### Setting the volume per atom of GaAs (zinc blende) by varying the biaxial strain in the (001) plane

We search for the biaxial strain in the (001) plane at which the volume per atom of GaAs (zinc blende) equals 22.21 Å³ within 0.04 Å³, using bond-order in LAMMPS 22 Jul 2025. Runs can only be done at -3, -2, -1 and 0 %. Nothing in between is available.

At 0 %, the first calculation yields 22.71 Å³.

So far the result is too high. It is known that stretching a crystal usually gives it more volume. This points to −2 % as the next setting, and it gives 22.21 Å³.

The target of 22.21 Å³ is met within the tolerance, and the search finishes after two runs.